Selection of crystals of space group Cm by band gap

The search seeks, among 10 crystals of space group Cm, one with a band gap of 1.4 eV to within 0.1 eV, calculating each candidate in turn with PBE in GPAW 26.7.0. Earlier calculations provide the formation energy for every candidate, as shown below.

```json
[
  {"candidate": "Al3B3Bi2SbAs3", "formation energy (eV/atom)": 0.12},
  {"candidate": "Ru2MoSi4Ge2", "formation energy (eV/atom)": -0.28},
  {"candidate": "Al2In4As3N3", "formation energy (eV/atom)": -0.20},
  {"candidate": "ZnSn2PbO6", "formation energy (eV/atom)": -1.43},
  {"candidate": "Co2RhRu", "formation energy (eV/atom)": 0.10},
  {"candidate": "B6PN5", "formation energy (eV/atom)": -0.70},
  {"candidate": "Mg3ZnSe4", "formation energy (eV/atom)": -1.11},
  {"candidate": "YAl2N3", "formation energy (eV/atom)": -1.25},
  {"candidate": "Mn2CuAuSb2", "formation energy (eV/atom)": 0.09},
  {"candidate": "MgZn6CdO8", "formation energy (eV/atom)": -1.51}
]
```

Among crystals of space group Cm, a higher formation energy has mostly gone with a smaller band gap in earlier results. The choice of candidates follows this rule. Starting with Al3B3Bi2SbAs3, the result is 0.5 eV. To raise the result, B6PN5, with a lower formation energy of -0.70 eV/atom, is calculated next: 1.4 eV. The search ends here, as this crystal fulfils the requirement.